**Finding a crystal with a chosen change in volume per atom among indium-doped crystals**

The task is to find, among 11 indium-doped crystals, a crystal whose change in volume per atom is 4.2 % within 0.1 %. The calculations use MACE-MPA-0+D3(BJ) in MACE. They are done one candidate at a time. For each candidate, earlier calculations provide the distance to the site's neighbours. These values are collected below.

```
candidate,crystal structure,defect,mean distance to neighbours (Å)
WMoSe2S2,P3m1,"In-doped, cell of 24 atoms",2.6369
CdGeAs2,I-42d,"In-doped, cell of 32 atoms",2.6101
ScAl2Ga3N6,P3m1,"In-doped, cell of 36 atoms",2.1356
Cu2ZnSnS4,I-42m,"In-doped, cell of 32 atoms",2.4706
HfGeO4,I4_1/a,"In-doped, cell of 24 atoms",2.0478
ZnGeO3,R-3,"In-doped, cell of 40 atoms",2.1488
TiSi5C6,P3m1,"In-doped, cell of 48 atoms",2.1907
SiGe,R-3m,"In-doped, cell of 28 atoms",2.5669
HfTiPb2O6,I4mm,"In-doped, cell of 40 atoms",2.6569
SiGe5N8,Pm,"In-doped, cell of 28 atoms",2.0639
GeSnO4,Cmmm,"In-doped, cell of 24 atoms",2.1183
```

For indium-doped crystals, distance to the site's neighbours and change in volume per atom tend to move in opposite directions. A larger distance to the site's neighbours mostly means a smaller change in volume per atom. This trend steers the search. We calculate In-doped WMoSe2S2 first. Its change in volume per atom is 1.6 %. Below the target, so we move to a smaller distance to the site's neighbours. In-doped ZnGeO3 (2.1488 Å) yields 2.3 %. We are below the target. We pick a crystal with a smaller distance to the site's neighbours. That is In-doped HfGeO4, with 2.0478 Å, and it gives 4.2 %. The target was 4.2 %. This crystal meets it, so the search stops here.